Finding the strain along [1-100] under uniaxial stress that gives Ag (R-3m) the transverse strain we want

Here is how I looked for the strain along [1-100] under uniaxial stress that brings the transverse strain of Ag (R-3m) to 0.52 %, within 0.10 %. All runs used PET-OMAD-S in UPET 0.3.1. Runs are possible at -3, -1.5, +1.5 and +3 % and at no setting in between.

I started at -3 %, which gave 1.13 %. With the current value too high, and given that a crystal that is stretched in one direction usually shrinks across it, the sensible next step was +1.5 %. It produced -0.44 %. A linear estimate from the last two runs gives about -1.3 %. Running at -1.5 %, the nearest setting available, gave 0.52 %. With that, the target of 0.52 % is met within the tolerance, and the search is done.

For reference, here are all of these runs in a table, in the order they were done.

| strain (%) | transverse strain (%) |
|---|---|
| -3 | 1.13 |
| 1.5 | -0.44 |
| -1.5 | 0.52 |